Aim: among 14 crystals that contain selenium, find one with a maximum zone-centre phonon frequency without LO shift of 464 cm⁻¹, within 20 cm⁻¹. Candidates are calculated one by one with PET-OMAD-S in UPET. Candidates with their known mean atomic mass:

| candidate | structure | mean atomic mass (u) |
|---|---|---|
| Bi8Se3S | P3m1 | 161.7 |
| GaInSe2 | P4/mmm | 85.6 |
| K4TiSe4 | P-43m | 57.8 |
| InCuSe2 | I-42d | 84.1 |
| TeSeO6 | P6/mmm | 37.8 |
| GaIn2Te2Se | P3m1 | 105.6 |
| Sn3Te2Se | I4/mmm | 115.1 |
| WSe2 | P4_2/mnm | 113.9 |
| LiIn5Se8 | F-43m | 86.6 |
| Li3PSe2S2 | Fmm2 | 34.2 |
| ZnPbSe2 | I4/mcm | 107.6 |
| Li6WSiSe8 | P-42m | 55.3 |
| CuSe | P4_2/mmc | 71.3 |
| Cd5Te4Se | I4/mmm | 115.1 |

For crystals that contain selenium, mean atomic mass and maximum zone-centre phonon frequency without LO shift have mostly moved in opposite directions in earlier results: a higher mean atomic mass, a lower maximum zone-centre phonon frequency without LO shift. Candidates are picked accordingly.

Starting with TeSeO6, the maximum zone-centre phonon frequency without LO shift comes out as 888 cm⁻¹. A higher mean atomic mass should lower the result. Candidate ZnPbSe2 (107.6 u) gives 220 cm⁻¹. A linear estimate through the last two points gives a mean atomic mass of about 82.1 u. Candidate InCuSe2 (84.1 u) is nearest and gives 208 cm⁻¹. Contrary to the expected trend, InCuSe2 ends up further from the target. The mean atomic mass does not account for everything. Being below the target, this result points to a crystal with a lower mean atomic mass. Li6WSiSe8, whose mean atomic mass is 55.3 u, gives 451 cm⁻¹. This crystal is the one sought. Search complete.